## Biaxial strain in the (010) plane as a route to a target maximum zone-centre phonon frequency without LO shift in GeSnO4 (Cmmm)

For GeSnO4 (Cmmm), we seek the biaxial strain in the (010) plane at which the maximum zone-centre phonon frequency without LO shift comes to 778 cm⁻¹ within 6 cm⁻¹, using PBE calculations in VASP. Calculations are available only at -3, -1.5, 0, +1.5 and +3 %, so the answer must be chosen from these settings.

At 0 %, the starting point, the result is 744 cm⁻¹. The value is too low so far, and the direction of change is not yet known, so +1.5 % is tried next. The result is 721 cm⁻¹.

After the step in the wrong direction, the search reverses and continues at -1.5 % with a result of 778 cm⁻¹. This meets the target of 778 cm⁻¹ within the tolerance, and no further runs are needed.

The table below lists all runs described above, in the order in which they were performed.

| strain (%) | max. phonon at Γ, no LO shift (cm⁻¹) |
|---|---|
| 0 | 744 |
| 1.5 | 721 |
| -1.5 | 778 |